### Searching single layers for a wanted electron affinity

The aim is to find, among 9 single layers, a crystal whose electron affinity is 4.182 eV within 0.050 eV. We calculate one candidate after another, using rVV10 in VASP. For each candidate, the band gap is available from previous calculations and is listed below.

| candidate | band gap (eV) |
|---|---|
| Hf4SeS7 | 1.14 |
| InGeTe3 | 0.69 |
| ZrS3 | 1.19 |
| MgPSe3 | 1.91 |
| ZrSeS | 0.81 |
| TiGaCl6 | 0.31 |
| GeSe | 1.22 |
| ZnWO4 | 3.42 |
| W2MoS6 | 1.69 |

Within single layers, earlier results show the band gaps and electron affinities mostly moving in opposite directions, with a larger band gap usually meaning a smaller electron affinity. This is what guides our choice.

1. ZrS3 goes first, with an electron affinity of 4.956 eV.
2. The value is too high. MgPSe3 has a larger band gap, namely 1.91 eV, so it comes next, giving 4.107 eV.
3. From the last two results, a straight line reaches the target at a band gap of about 1.85 eV. We take W2MoS6 (1.69 eV), the nearest remaining candidate, and get 4.208 eV.

With this result inside the tolerance, the search has found its crystal after three runs.